### Crystals that contain nickel with a given mean nearest-neighbour distance

For 9 crystals that contain nickel, the question is which one has a mean nearest-neighbour distance of 2.4577 Å within 0.0080 Å. Runs use WC with SIESTA 5.4.2, one crystal at a time. Each candidate with its known mean atomic mass:

\begin{tabular}{lrr}
\hline
candidate & structure & mean atomic mass (u) \\
\hline
NiCuRu2 & Pmmm & 81.09 \\
Ni4Si3Sn & Pmm2 & 54.72 \\
ZnNiCu2 & P4/mmm & 62.79 \\
HfNiSi2 & P4/mmm & 73.34 \\
ZnNi & P4/mmm & 62.04 \\
NiRu3 & P-6m2 & 90.48 \\
Al8Cd2NiPt & P2/m & 57.87 \\
NiPtSi2 & Pmn2\_1 & 77.49 \\
NiRhRu2 & Pmmm & 90.94 \\
\hline
\end{tabular}

In earlier results for crystals that contain nickel, those whose mean atomic mass is higher mostly have a larger mean nearest-neighbour distance. The selection follows this rule, restricted to crystals that contain nickel. The first candidate is NiRhRu2, with a mean nearest-neighbour distance of 2.5441 Å. The result exceeds the target. Next is NiPtSi2, whose mean atomic mass is lower at 77.49 u, and it gives 2.3535 Å. Linear estimate: a mean atomic mass of about 84.84 u. The nearest remaining candidate, NiCuRu2 (81.09 u), gives 2.5371 Å. No untried candidate has a mean atomic mass between 77.49 u and 81.09 u, the interval indicated by the search rule and the results obtained. The search stopped after three runs. Closest value: 2.5371 Å, for NiCuRu2.